Finding the pressure at which MgF2 (fluorite) reaches a target minimum direct gap

We determine at what pressure the minimum direct gap of MgF2 (fluorite) comes to 6.862 eV within a tolerance of 0.040 eV. The calculations are carried out with PBEsol in ABINIT 10.8.3. Within the present set of calculations, the setting can take only the values 0, 4, 8 and 16 GPa, and values in between are not accessible.

We begin at 4 GPa, where the calculation yields 7.141 eV.

The result lies above the target. One run alone does not reveal the direction in which to move, so we try 0 GPa next and obtain 6.884 eV.

The target of 6.862 eV is thus met within the tolerance, which concludes the search.